### Ni (fcc): finding the share of Ni replaced by W that gives the wanted distance to the site's neighbours

I want to know at which share of Ni replaced by W the distance to the site's neighbours of Ni (fcc) reaches 2.495 Å, within 0.002 Å. I answer this with PBEsol calculations in the unnamed plane-wave code. The available runs cover 0, 3.7, 6.25 and 12.5 % and nothing in between.

The run at 3.7 % comes out at 2.471 Å.
Since the result is too low and one point gives no direction, I add a run at 0 %. It gives 2.448 Å.
Drawing a straight line through the last two results puts the target at about 7.6 %. At 6.25 %, the nearest setting I can use, the result is 2.482 Å.
That moved toward the target without reaching it. Next is 12.5 %, further on, which gives 2.496 Å.
That is close enough, so no further runs were needed.